**Selecting from crystals that contain antimony by density of states near the Fermi level**

The candidates are 11 crystals that contain antimony. The goal is a density of states near the Fermi level of 0.90 states/eV per atom, within 0.01 states/eV per atom. Each candidate is calculated separately with PBE+D3(BJ) in Quantum ESPRESSO 7.5. Before these calculations, the structures had been relaxed with PBEsol. For all candidates, the mean atomic mass is known in advance. It is listed in the following table.

| candidate | structure | mean atomic mass (u) |
|---|---|---|
| Mg4TlSb | R-3m | 70.6 |
| In3Au3Sb2N2 | P4mm | 120.7 |
| GeSb2Te2Se2 | R-3m | 104.2 |
| Ag3Sb | Pmmn | 111.3 |
| Ga4Sb3N | P-4m2 | 82.3 |
| In4Ag3Sb | Pm | 113.1 |
| InSbSe4 | Cmmm | 92.1 |
| GaInSbN | P3m1 | 80.1 |
| GaB3Sb2As2 | P3m1 | 61.9 |
| InSbTe4 | Cmmm | 124.5 |
| Al2SbP3 | P3m1 | 44.8 |

Earlier results cover crystals that contain antimony. They show that a higher mean atomic mass mostly comes with a higher density of states near the Fermi level. The workflow uses this to pick candidates. The search starts with In3Au3Sb2N2. The result is 0.41 states/eV per atom. The value is too low. InSbTe4 is calculated next, because its mean atomic mass of 124.5 u is higher. The result is 0.90 states/eV per atom. This is the crystal the search was looking for. It was found after two runs.